Exercise: the pressure that gives InCu (R-3m) a chosen volume per atom

Exercise: at which pressure does the volume per atom of InCu (R-3m) reach 17.73 Å³, within 0.10 Å³? Calculations with r2SCAN in VASP answer this. The search is restricted to 0, 5, 10, 15 and 20 GPa, since no other settings can be run.

Start at 10 GPa: the result is 16.13 Å³.

Because pressure lowers the volume per atom, a result that is too low calls for 5 GPa next. It gives 16.84 Å³.

A linear estimate gives about -1.3 GPa. The nearest setting that can be run is 0 GPa. It gives 17.78 Å³.

The result meets the target 17.73 Å³ within the tolerance, so no further run is needed.

All runs described above appear in the table below, in the sequence in which they were carried out.

```
pressure (GPa)  volume per atom (Å³)
10                             16.13
5                              16.84
0                              17.78
```